For NbAlPb2O6 (P4/mmm), we look for the biaxial strain in the (001) plane that gives a density of 8.726 g/cm³ within 0.008 g/cm³, using PET-OMAD-S+D3(BJ) calculations in UPET. The setup permits runs at 0, +0.5, +1 and +1.5 %. No intermediate or further settings enter the calculation.

Starting at +1 %, we find 8.673 g/cm³.

So far the value is too low. We know that stretching a crystal usually lowers its density. The next run therefore uses 0 % and returns 8.784 g/cm³.

A straight line through the last two runs reaches the target at about +0.52 %. The nearest available setting is +0.5 %, and it gives 8.729 g/cm³.

That meets the tolerance, so no further run is needed.